The task is to find, among 11 crystals of three elements, one whose density is 6.683 g/cm³, within 0.200 g/cm³. Candidates are calculated one after another with SevenNet-0 in SevenNet 0.13.0.

The mean atomic mass of each candidate is already known and listed below:

| candidate | structure | mean atomic mass (u) |
|---|---|---|
| Li2PbO2 | C2/c | 51 |
| SnSiO4 | P6_3mc | 35 |
| TaNb3Se8 | P2/m | 91 |
| LiMnPd2 | Heusler | 69 |
| Cd2SnO4 | Imma | 58 |
| Ge2SnC3 | P3m1 | 50 |
| Cd2SeS | Cc | 84 |
| TaSeO | Cmmm | 92 |
| ZrVSi4 | P2/c | 42 |
| HfTiC2 | R-3m | 63 |
| MnCo2Pt5 | Cmmm | 144 |

Earlier results for crystals of three elements point to a trend. A higher mean atomic mass mostly comes with a higher density, so we pick candidates accordingly.

We start with HfTiC2. Its density comes out as 9.084 g/cm³.

The value is above the target. A lower mean atomic mass is therefore sought, and ZrVSi4 (42 u) is calculated next, giving 4.776 g/cm³.

Drawing a straight line through the two latest results gives a mean atomic mass of about 51 u. We take Li2PbO2, at 51 u the closest of those left, and get 5.574 g/cm³.

That's too low, so next is a crystal with a higher mean atomic mass: Cd2SnO4, at 58 u. It gives 6.585 g/cm³.

That matches the target within the tolerance. This crystal is the one we were looking for.